At what strain along [010] under uniaxial stress does the maximum zone-centre phonon frequency without LO shift of Li2CuO2 (Immm) come to 609 cm⁻¹, within 1 cm⁻¹? This is answered by calculations with SevenNet-0+D3(BJ), carried out in SevenNet. The data set contains runs for 0, +0.5, +1 and +1.5 %, and for no other settings.

The first setting tried is +0.5 %, and the result is 628 cm⁻¹.

The value is above the target, and a single run does not show the direction to take. A second run at +1 % gives 618 cm⁻¹.

Drawing a straight line through the last two results puts the target near +1.45 %. The closest setting that can be used is +1.5 %, and it gives 609 cm⁻¹.

That lies close enough to the target of 609 cm⁻¹, so no further runs are needed.